**How the biaxial strain in the (001) plane must be set to reach the wanted in-plane stress in Hf2TiCN2 (I4mm)**

We seek the biaxial strain in the (001) plane at which Hf2TiCN2 (I4mm) has an in-plane stress of 3.6 GPa (tolerance 0.7 GPa). The in-plane stress is calculated with PBEsol, using VASP 6.6.1. Calculations can only be run at the following settings: -1, -0.5, +0.5 and +1 %.

The first run, at -1 %, gives -7.0 GPa. The value so far is too low. Since more stretching needs more tensile stress, the next setting to try is +0.5 %, which gives 3.2 GPa. The result agrees with the target of 3.6 GPa within the tolerance, so no further runs are needed.